Objective: identify which of 10 crystals that contain tin has a transverse speed of sound of 4.220 km/s, within 0.100 km/s. The transverse speed of sound is calculated for one candidate at a time with SevenNet-0 in SevenNet. For each candidate, the mean nearest-neighbour distance from earlier calculations is as follows.

| candidate | structure | mean nearest-neighbour distance (Å) |
|---|---|---|
| Ca3SnS | Pm-3m | 2.867 |
| SnPb6Se7 | R-3 | 3.084 |
| Cs4SnPb3F12 | Im-3m | 2.632 |
| ZrNiSn | half-Heusler | 2.668 |
| SiGeSn2O8 | Cmm2 | 1.890 |
| Cu2SnPbTe4 | I-4 | 2.704 |
| V6AlSn | Pm-3 | 2.423 |
| Mg2SiSnN4 | P2_1 | 1.919 |
| Sn2TeSe | R-3m | 3.079 |
| SnPb3Se4 | P4/mmm | 3.071 |

Earlier results for crystals that contain tin show that those with a larger mean nearest-neighbour distance mostly have a lower transverse speed of sound. This guides the choice of candidates.

1. Run 1, Cs4SnPb3F12: 1.710 km/s.
2. Since the value falls short of the target, the search moves to a smaller mean nearest-neighbour distance. SiGeSn2O8, at 1.890 Å, gives 4.170 km/s.

The result agrees with the target of 4.220 km/s within the tolerance. This crystal is therefore the one sought, found after two runs.